Identifying a crystal with a specified Fermi velocity among crystals of two elements

This section searches 11 crystals of two elements for a Fermi velocity of 4.5 ×10⁵ m/s, with a tolerance of 0.3 ×10⁵ m/s. The Fermi velocity of each candidate is computed in turn with the unnamed plane-wave code at the PBEsol+SOC level. For each candidate, the mean nearest-neighbour distance is already known from earlier calculations and is shown in the table.

```json
[
  {"candidate": "ZnTe", "structure": "rock salt", "mean nearest-neighbour distance (Å)": 2.832},
  {"candidate": "ThSn", "structure": "CsCl type", "mean nearest-neighbour distance (Å)": 3.310},
  {"candidate": "TaAl3", "structure": "I4/mmm", "mean nearest-neighbour distance (Å)": 2.707},
  {"candidate": "GaGe", "structure": "I-4m2", "mean nearest-neighbour distance (Å)": 2.644},
  {"candidate": "LaHg", "structure": "CsCl type", "mean nearest-neighbour distance (Å)": 3.315},
  {"candidate": "ThAs", "structure": "CsCl type", "mean nearest-neighbour distance (Å)": 3.119},
  {"candidate": "ThBi", "structure": "CsCl type", "mean nearest-neighbour distance (Å)": 3.360},
  {"candidate": "SiGe", "structure": "I-4m2", "mean nearest-neighbour distance (Å)": 2.552},
  {"candidate": "AuSn", "structure": "NiAs type", "mean nearest-neighbour distance (Å)": 2.804},
  {"candidate": "InGe", "structure": "I-4m2", "mean nearest-neighbour distance (Å)": 2.821},
  {"candidate": "HgTe", "structure": "rock salt", "mean nearest-neighbour distance (Å)": 2.996}
]
```

Among crystals of two elements, a larger mean nearest-neighbour distance has mostly gone together with a lower Fermi velocity in earlier results, and the choice was made accordingly.

The first candidate is InGe, with a Fermi velocity of 10.5 ×10⁵ m/s. The result is too high, so a crystal with a larger mean nearest-neighbour distance is chosen next: ThSn, with 3.310 Å. It gives 3.1 ×10⁵ m/s. The result is too low, so a crystal with a smaller mean nearest-neighbour distance is chosen next: ThAs, with 3.119 Å. It gives 4.5 ×10⁵ m/s. The result matches the target of 4.5 ×10⁵ m/s, so this is the crystal sought. The search took three runs.